The strain along [010] under uniaxial stress at which ZnSn5O6 (Pmm2) attains a mean nearest-neighbour distance of 2.1392 Å, within 0.0004 Å, is sought through calculations with r2SCAN+D3(BJ) in VASP 6.6.1. Values exist only at -2, -1, 0, +1 and +2 %, with no intermediate settings.

Run one, at -1 %, gives 2.1316 Å.

With the current value too low, the search moves to +1 %, because stretching a crystal usually moves its atoms apart. This setting gives 2.1381 Å.

The last step went the right way but not far enough, so +2 % is next, giving 2.1390 Å.

The target of 2.1392 Å is thus met within the tolerance.